Runs with PBEsol in the unnamed code were used to locate the biaxial strain in the plane normal to [001] at which the volume per atom of YN (rock salt) equals 14.44 Å³ to within 0.04 Å³. The set of possible settings is fixed: -3, -1.5, -0.5, 0, +0.5, +1, +1.5, +2, +2.5 and +3 %.

At 0 %, the first calculation gives 14.31 Å³. So far the value is too low. The next setting follows from the fact that stretching a crystal usually gives it more volume, which points to +1 %. Its result is 14.53 Å³. From the last two runs, a linear estimate lands at about +0.59 %. At +0.5 %, the closest setting available, the result is 14.42 Å³. With this result inside the tolerance, the search is complete after three runs.